At which biaxial strain in the (001) plane does the band gap of CrO3 (Ama2) reach 1.94 eV, within 0.01 eV? Calculations with PBE in the unnamed code answer this. These calculations start from structures relaxed beforehand with PBE+D3(BJ). The available settings are -3.6, -2.4, -1.2 and 0 %. No others can be used.

We start at 0 %. The result is 1.98 eV. The search started from an extreme setting. That run gave a value that was too high. All remaining settings therefore lie on one side. The next choice was -1.2 %, which gave 1.94 eV. This is within the tolerance, and the search ends.